Among 11 crystals of three elements, a crystal with an elastic constant C44 of 23.8 GPa, to within 3.0 GPa, was sought. Candidates were calculated one after another with PBEsol, using VASP 6.6.1. Earlier calculations had already provided the mean nearest-neighbour distance for each candidate, as shown below.

```
candidate	structure	mean nearest-neighbour distance (Å)
LiLuO2	I4_1/amd	2.170
CdNi3C	Pm-3m	2.063
V2InN	P6_3/mmc	2.216
Mg3ScB8	P6/mmm	2.001
SrCa2Sb2	P-3m1	3.163
Li2MgTl	Heusler	2.887
AlAgCl4	P-42c	2.219
Lu2SeO2	P-3m1	2.336
InCu2Ag	P-3m1	2.683
ScCuSn	half-Heusler	2.663
NaInS2	R-3m	2.694
```

For crystals of three elements, previous results indicated that the mean nearest-neighbour distance and the elastic constant C44 mostly moved in opposite directions, those with a larger mean nearest-neighbour distance having a lower elastic constant C44. This informed the selection. The search began with Lu2SeO2, which gave an elastic constant C44 of 88.1 GPa. The value lay above the target, so the search moved to a larger mean nearest-neighbour distance. For SrCa2Sb2, with 3.163 Å, the calculation gave 25.5 GPa. The crystal that met the target was SrCa2Sb2, with 25.5 GPa, found after two runs.